At which pressure does the volume per atom of Co3IrSi3Ge (R3) reach 11.73 Å³, within 0.02 Å³? We answer this with PBE calculations in VASP. The available settings are 0, 2.5, 5 and 7.5 GPa, and no others can be used for a run.

The starting run at 0 GPa comes out at 11.99 Å³. So far the result is too high. We know that pressure lowers the volume per atom, and this tells us which side to move to. The next setting is 2.5 GPa, and it gives 11.85 Å³. Fitting a straight line through the last two results gives about 4.6 GPa. The next run is at 5 GPa, as close as we can get, and it gives 11.72 Å³. That is within the tolerance, and the search ends here.